**Selecting from crystals that contain hafnium by their band gaps**

This section searches 10 crystals that contain hafnium for a crystal with a band gap of 1.11 eV, to within 0.07 eV. Each candidate in turn is calculated in VASP 6.6.1 with PBEsol0. Relaxation of the crystal structures had been carried out with PBEsol before the present calculations.

The following table gives the mean atomic mass, known already, for all candidates.

| candidate | mean atomic mass (u) |
|---|---|
| Ba2HfTiO6 (P4mm) | 59.7 |
| Cs2HfI3Cl3 (R3m) | 103.5 |
| ZrHf2TiO8 (P-42m) | 52.0 |
| HfNiBi2O6 (R3) | 75.1 |
| BaSrHfTiO6 (Pmm2) | 54.7 |
| Zr2HfTiO8 (C222) | 44.7 |
| Mg2HfTiO6 (R3) | 37.1 |
| HfTiO4 (I-4m2) | 48.4 |
| BaSrHf2O6 (Amm2) | 67.8 |
| HfNiSn (half-Heusler) | 118.6 |

For crystals that contain hafnium, earlier results link a higher mean atomic mass to a smaller band gap in most cases. The choice of the next candidate follows this rule.

1. The first candidate is Zr2HfTiO8, whose band gap comes out at 5.30 eV.
2. Being too high, the value points to a higher mean atomic mass. Accordingly, HfNiSn (118.6 u) is calculated next, giving 1.15 eV.

This crystal is the one sought, and the search ends after two runs.